At which biaxial strain in the (0001) plane does the strain normal to the plane of WS2 (P6_3/mmc) come to −0.66 %, within 0.10 %? This question is answered here with LDA calculations in GPAW. Only the settings -3, -1.5, +1.5 and +3 % were available for the runs.

A first run was made at +3 % and gave −1.18 %.

It is known that a crystal that is stretched in a plane usually gets thinner across it. As the current value was too low, this pointed towards −1.5 %, and that run returned 0.62 %.

A straight line through the last two runs reaches the target at about +1.7 %, so the next run was made at the nearest available setting, +1.5 %, which gives −0.61 %.

This value is sufficiently close to the target, and so no further runs were needed.